Here is the question. Which of these 10 crystals that contain hafnium has an effective hole mass of 0.54 mₑ, within 0.04 mₑ? We calculate the effective hole mass one candidate at a time, with r2SCAN in VASP.

From earlier calculations, we already know the minimum direct gap of each candidate. Here they are.

```
candidate	structure	minimum direct gap (eV)
HfGeO3	R3m	4.07
LuHfNO2	Pmma	1.69
HfSiS4	I4_1/amd	2.25
HfPtGe	half-Heusler	1.59
NaLiHf4Bi2O12	Pm	4.10
HfSi2SnO8	Cmmm	3.65
ZrHfGe2O6	Amm2	3.38
HfSn5N8	I-4	0.77
Hf2SiSnO8	Cmm2	3.66
HfSiC2	Pmc2_1	0.68
```

Among crystals that contain hafnium, earlier results link the two properties. A larger minimum direct gap mostly comes with a larger effective hole mass. That guides the next choice.

First up is Hf2SiSnO8, which gives 1.95 mₑ. The value is above the target. Next comes a crystal with a smaller minimum direct gap: HfSiC2, at 0.68 eV. Its result is 0.44 mₑ. Use the last two results for a linear estimate. It gives a minimum direct gap near 0.88 eV. The best match left is HfSn5N8, at 0.77 eV, which gives 0.55 mₑ. That result falls inside the tolerance. The search ends here with this crystal, after three runs.